The aim here is to find the share of As replaced by P at which the mean nearest-neighbour distance of Al2Ga2InAs5 (Cm) reaches 2.397 Å, within 0.004 Å. The calculations use PBE in VASP 6.6.1. Only the settings 0, 20, 60, 80 and 100 % were available for the calculations.

We start at 60 %, which gives 2.420 Å. The value is above the target. With only one run we cannot tell which direction helps, so we try 100 % as well, which gives 2.397 Å. With this result inside the tolerance, we can stop the search.